At which pressure does the lattice parameter a of Fe2Co2Ni (C2/m) reach 8.119 Å, within 0.020 Å? You answer this with SevenNet-0 calculations in SevenNet. Only the settings 0, 2.5, 5 and 10 GPa are available for runs.

You start at 0 GPa and obtain 8.375 Å. So far the result is too high. We know that pressure usually shortens the lattice parameters. This tells us which side to search, and the next run uses 2.5 GPa, which gives 8.252 Å. The last two runs, joined by a straight line, suggest about 5.2 GPa. The closest available choice is 5 GPa, and it yields 8.126 Å. This lies within the tolerance, so the search stops.

The table below lists every run described above, in the order in which they were made.

\begin{tabular}{lr}
\hline
pressure (GPa) & a (Å) \\
\hline
0 & 8.375 \\
2.5 & 8.252 \\
5 & 8.126 \\
\hline
\end{tabular}